**On the pressure required for a given volume per atom in ZrNbCN (P4/mmm)**

Using GPAW 26.7.0 and PBEsol, a series of runs was performed on ZrNbCN (P4/mmm) to locate the pressure at which its volume per atom equals 10.83 Å³ within 0.03 Å³. Only the following settings can be computed: 0, 4, 8, 12 and 16 GPa.

The search begins at 0 GPa, where the result is 11.38 Å³.

So far the value is too high. It is known that pressure lowers the volume per atom. The search therefore continues with 4 GPa, and the result is 11.23 Å³.

The last two runs, joined by a straight line, point to approximately 14.7 GPa. At 16 GPa, the closest available setting, the value is 10.83 Å³.

The result is within the tolerance, so no further runs are needed. The search required three runs in total.